The aim is to identify, from 11 films with (11-20) faces, a crystal whose electron affinity equals 4.0 eV with a tolerance of 0.1 eV. Candidates are calculated one after another with SCAN in VASP. Structural relaxation was carried out beforehand at the PBE level. Previously computed values of the band gap are collected for all candidates in the following table.

```
candidate        crystal structure                   film  band gap (eV)
GaInSb2(11-20)                P3m1                  4.5 Å            1.4
ZnCdBrN(11-20)                 R3m                  6.9 Å            0.7
MgZnSeS(11-20)                P3m1                  4.1 Å            3.5
GeSnTeS(11-20)                 R3m                  8.3 Å            1.0
In2PN(11-20)                  P3m1                  9.7 Å            0.4
Sc3AlN4(11-20)                R-3m                  7.8 Å            0.6
LaLu2YO6(11-20)                  –  8 Å, Y at the surface            3.1
Cs6IClO2(11-20)              P-6m2                 12.2 Å            1.4
ScGaN2(11-20)                 P3m1                 10.2 Å            2.2
Al2InSb3(11-20)               P3m1                  9.0 Å            1.0
Al3Sb2As(11-20)               P3m1                  8.6 Å            1.0
```

In the case of films with (11-20) faces, earlier work shows that a larger band gap is largely associated with a smaller electron affinity, and the search is steered accordingly. The initial calculation, for GaInSb2(11-20), returns an electron affinity of 3.8 eV. Since the result lies below the target, the next candidate should have a smaller band gap. The choice is Al2InSb3(11-20) (1.0 eV), giving 4.0 eV. As this matches the target within the tolerance, the crystal sought has been found and the search terminates.